### Volume per atom of ZrGeO4 (Cmmm) as a function of strain along [010] under uniaxial stress

The aim is to establish the strain along [010] under uniaxial stress for which the volume per atom of ZrGeO4 (Cmmm) lies within 0.010 Å³ of 11.234 Å³. To this end, runs at several settings were made with PBEsol in VASP 6.6.1. The available settings are restricted to -1, 0, +1 and +2 %, and no intermediate values can be computed.

A first calculation at 0 % yields 11.134 Å³.

The next run uses +2 % and gives 11.328 Å³. This setting was chosen because the value so far was too low, and stretching a crystal usually gives it more volume.

On a linear estimate from the preceding two runs, the target should be met near +1.0 %. The next run is at +1 %, the nearest setting available, and gives 11.230 Å³.

This value lies within the tolerance, so no further runs are needed.